Screening crystals that contain lanthanum for a given bulk modulus

We search 8 crystals that contain lanthanum for a bulk modulus of 66.91 GPa, within 3.00 GPa. Each candidate is calculated in turn with AM05 in VASP 6.6.1.

Earlier calculations give the volume per atom of each candidate. The table lists these values.

| candidate | volume per atom (Å³) |
|---|---|
| LaB6 (Pm-3m) | 10.063 |
| LaS (rock salt) | 24.484 |
| LaO (rock salt) | 16.535 |
| LaP (rock salt) | 26.752 |
| LaN (rock salt) | 18.117 |
| La3ZrO (Pm-3m) | 25.128 |
| La3SnO (Pm-3m) | 24.882 |
| La2Be3P4 (P-6m2) | 21.741 |

For crystals that contain lanthanum, a larger volume per atom mostly goes with a lower bulk modulus. The search uses this trend to pick candidates.

1. We start with LaB6. The calculated bulk modulus is 179.99 GPa.
2. Too high. The next candidate should have a larger volume per atom. La3ZrO, at 25.128 Å³, gives 67.07 GPa.

This is the crystal that was looked for. The search took two runs.